Which of 15 crystals that contain yttrium has a band gap of 4.565 eV, within 0.200 eV? We calculate the band gap with LDA in SIESTA, one candidate at a time.

Earlier calculations supply the formation energies listed here for all candidates.

\begin{tabular}{lr}
\hline
candidate & formation energy (eV/atom) \\
\hline
YSc3In2P5N (C2/m) & -0.984 \\
NaYO2 (P6\_3/mmc) & -2.998 \\
YSc3In2P6 (C2/m) & -0.979 \\
YScIn2N4 (R3m) & -1.305 \\
YAl3Ni2 (P6/mmm) & -0.696 \\
Y3BiCl12 (Im-3m) & -2.127 \\
Y2SeO2 (I4/mmm) & -3.459 \\
YAl2GaN4 (Cm) & -1.563 \\
YSc2AlN4 (C2/m) & -2.162 \\
Sr2YTaF12 (C222) & -4.103 \\
YTaO4 (C2/c) & -3.845 \\
YSc2N3 (P-3m1) & -2.453 \\
YMoSe3 (P3m1) & -0.757 \\
YScN2 (P4/mmm) & -2.394 \\
YBi3Cl12 (Im-3m) & -1.396 \\
\hline
\end{tabular}

Among crystals that contain yttrium, earlier results show that a higher formation energy mostly goes with a smaller band gap. This guides the choice.

For YAl3Ni2, the first candidate, the calculation gives 0.000 eV.

Since the value is too low, we choose YTaO4, whose formation energy is lower at -3.845 eV/atom. Its result is 3.927 eV.

The result falls short of the target. We move to a lower formation energy and pick Sr2YTaF12 (-4.103 eV/atom), which gives 4.538 eV.

The result matches the target of 4.565 eV within the tolerance. This is the crystal the search looks for.